Using PBE in CP2K, the volume per atom of Si3GeO8 (C2/m) is calculated at several values of the biaxial strain in the (010) plane until it comes to 8.66 Å³, within 0.01 Å³. The available settings are 0, +0.75, +1.5 and +2.25 %. Runs at other values are not possible.

The first run, at +0.75 %, gives 8.56 Å³.
So far the result is too low. From physics we know that stretching a crystal usually gives it more volume. Following that, the next run is at +2.25 %, which gives 8.76 Å³.
The linear estimate from the last two runs is about +1.50 %. The nearest setting that can be used is +1.5 %. It gives 8.66 Å³.
Since this lies within the tolerance, the setting is accepted and the search ends.